Using PBEsol in FLEUR, we searched for the pressure at which the band gap of BaCaTi2O6 (P4/mmm) came to 1.80 eV, within 0.01 eV. All crystals had first been relaxed with r2SCAN, and these structures were then used for the calculations. Calculations could be done only for the settings 0, 4, 8 and 12 GPa, and no values between or beyond these were available.

The search began at 8 GPa, with a result of 1.87 eV.
The value was above the target. Since one run could not show the direction, a second run was made at 4 GPa, which gave 1.84 eV.
A linear estimate from the last two runs put the target at about -1.3 GPa. The closest setting available was 0 GPa, and the run there gave 1.80 eV.
The result was within the tolerance, and the search ended here after three runs.